At which biaxial strain in the (001) plane does the mean nearest-neighbour distance of Li2MnF4 (Cmmm) come to 1.9012 Å, within 0.0010 Å? This is determined from PBEsol calculations carried out in VASP. The available runs are restricted to -2, -1, 0, +1 and +2 %, and no intermediate settings can be computed.

At −2 %, the first calculation yields 1.8828 Å. The current value is too low. It is known that stretching a crystal usually moves its atoms apart. The search therefore moves to 0 %, which yields 1.8923 Å.

The straight line through the two most recent results meets the target at roughly +1.9 %. At +2 %, the nearest setting that can be used, the calculation gives 1.9048 Å. Linear estimation from the last two results places the target near +1.4 %. The closest setting available is +1 %, where the value is 1.8981 Å. The target, 1.9012 Å, lies between the results for +1 % and +2 %, which are neighbouring settings, but neither result is within the tolerance. The closest is +1 %, with 1.8981 Å. A linear interpolation between the two results reaches the target at about +1.5 %.